**GaBSbAs (R3m): finding the biaxial strain in the (0001) plane that gives the wanted mean nearest-neighbour distance**

The question here is which biaxial strain in the (0001) plane gives GaBSbAs (R3m) a mean nearest-neighbour distance of 2.226 Å, within 0.001 Å. I calculated it with LDA in CP2K 2026.2. The only settings available for runs are 0, +0.8, +1.6 and +2.4 %.

I started at 0 %, which gives 2.205 Å. The result so far is too low. Since stretching a crystal usually moves its atoms apart, I moved to +0.8 %, which gives 2.212 Å. The linear estimate from the last two points is about +2.40 %. I ran the closest available setting, +2.4 %, and got 2.226 Å. This meets the target of 2.226 Å within the tolerance, and I stopped after three runs.

Here are all the runs described above, in the order I made them.

```
strain (%)  mean nearest-neighbour distance (Å)
0                                         2.205
0.8                                       2.212
2.4                                       2.226
```